## Finding the biaxial strain in the (0001) plane that gives ZrWC2 (P-6m2) a target minimum optical phonon frequency

This section finds the biaxial strain in the (0001) plane that gives ZrWC2 (P-6m2) a minimum optical phonon frequency of 134.6 cm⁻¹. The tolerance is 1.0 cm⁻¹. PBEsol calculations in the unnamed plane-wave code are used. Only the settings -2, -1, 0, +1 and +2 % can be used.

At -2 %, the first run gives 150.2 cm⁻¹. The first run was at an end of the available range, and the result came out too high. This leaves settings on one side only. The next choice is -1 %, which gives 145.1 cm⁻¹.

From a straight line through the last two points, the target lies at about +1.1 %. The run at +1 % gives 134.8 cm⁻¹. The result meets the target of 134.6 cm⁻¹ within the tolerance. The search ends after three runs.